This report tracks a search among 11 titanium vacancies for a defect formation energy of 5.25 eV within 0.20 eV, using PBEsol in VASP, one candidate per run. Known outward shift of the neighbours of the candidates, from earlier calculations:

```
candidate   crystal structure                                                       defect  mean outward shift of neighbours (Å)
TiZn2O4                P4_322                                 Ti vacancy, cell of 27 atoms                                 0.258
Ti4CN3                   Cmmm           Ti vacancy (next to 1 C and 5 N), cell of 31 atoms                                 0.067
HfTi3N4                  R-3m                   Ti vacancy (site 2 of 2), cell of 31 atoms                                 0.072
Ti3CN2                   Immm                   Ti vacancy (site 1 of 2), cell of 29 atoms                                 0.069
HfTi4N5                  C2/m                   Ti vacancy (site 2 of 2), cell of 29 atoms                                 0.081
Ti2Al12WMo             I4/mmm                                 Ti vacancy, cell of 31 atoms                                −0.017
Ti8N5                   P-4m2                   Ti vacancy (site 3 of 4), cell of 25 atoms                                 0.036
Ti3NbCo8                P-4m2  Ti vacancy (next to 12 Co, 2 Nb and 2 Ti), cell of 23 atoms                                −0.033
Ti2Ag2SiGe             Pmn2_1                   Ti vacancy (7-fold site), cell of 23 atoms                                −0.038
Ti3TaAl8                 Imm2                   Ti vacancy (site 2 of 3), cell of 23 atoms                                −0.026
ZrTi2CN2                 I4mm           Ti vacancy (next to 4 C and 2 N), cell of 29 atoms                                 0.082
```

In earlier results for titanium vacancies, the defect formation energy is mostly higher where the outward shift of the neighbours is larger. This is used to pick candidates.

1. We start with the Ti vacancy in Ti4CN3. Its defect formation energy comes out as 4.60 eV.
2. Below target. The next candidate, the Ti vacancy in ZrTi2CN2, has a larger outward shift of the neighbours of 0.082 Å and gives 6.10 eV.
3. Since the value is too high, we pick the Ti vacancy in Ti3CN2, whose outward shift of the neighbours is smaller at 0.069 Å. The result is 5.23 eV.

This crystal is therefore the one looked for. Search complete after three runs.